We search 10 crystals of three elements for a Drude plasma energy of 3.4 eV, within 0.1 eV, calculating one candidate at a time with PBEsol in GPAW 26.7.0.

The Fermi velocity of each candidate, known from earlier calculations, is listed below.

| candidate | structure | mean Fermi velocity (×10⁵ m/s) |
|---|---|---|
| AlNiRu | P3m1 | 2.404 |
| NiCu2Pt | P4/mmm | 2.653 |
| ZrTaGe2 | R-3m | 4.499 |
| IrMoSi | half-Heusler | 3.842 |
| Ta2CuRu | I4/mmm | 4.701 |
| Zr2CN | R3m | 4.485 |
| NbRuGe | P-6m2 | 5.667 |
| TaNbW2 | F-43m | 7.131 |
| TaNiSi | half-Heusler | 3.871 |
| Mo2AsP | P-6m2 | 5.708 |

The choice is guided by earlier results for crystals of three elements, in which a higher Fermi velocity mostly coincides with a higher Drude plasma energy. For the first candidate, TaNiSi, the Drude plasma energy comes out as 4.7 eV. This lies above the target. With its lower Fermi velocity of 2.404 ×10⁵ m/s, AlNiRu is calculated next and gives 3.4 eV. The search ends with AlNiRu, whose value of 3.4 eV meets the target after two runs.